**Matching a wanted effective electron mass across crystals that contain tin**

Among 8 crystals that contain tin, we look for one with an effective electron mass of 0.450 mₑ, to within 0.007 mₑ. Candidates are calculated one after another with RPBE in GPAW 26.7.0. All calculations start from structures that had been relaxed with PBE. The minimum direct gap of every candidate is already known from earlier calculations. The table lists these values.

```
candidate  structure  minimum direct gap (eV)
Si3SnO8           C2                    3.544
GeSnO4        Pmn2_1                    0.751
Sr2TiSnO6       P4/m                    3.027
Mg2SiSnO6         R3                    3.596
Si5GeSnC5         R3                    2.212
Si2GeSnO8       Pmmm                    1.598
SiSnC2        P6_3mc                    2.379
GeSnO3          Amm2                    2.205
```

For crystals that contain tin, earlier results link minimum direct gap and effective electron mass: where the minimum direct gap is larger, the effective electron mass is mostly larger. This trend guides the choice.

Starting with Si5GeSnC5, the effective electron mass comes out as 0.358 mₑ. The result is too low. With a larger minimum direct gap of 2.379 eV, SiSnC2 is next and gives 0.339 mₑ. The rule of thumb fails for SiSnC2, whose result moved away from the target. The minimum direct gap is therefore not the only thing that counts. Since the value is too low, the next candidate should have a larger minimum direct gap. We take Sr2TiSnO6, with 3.027 eV, which gives 0.452 mₑ. This crystal is the one sought, and the search ends.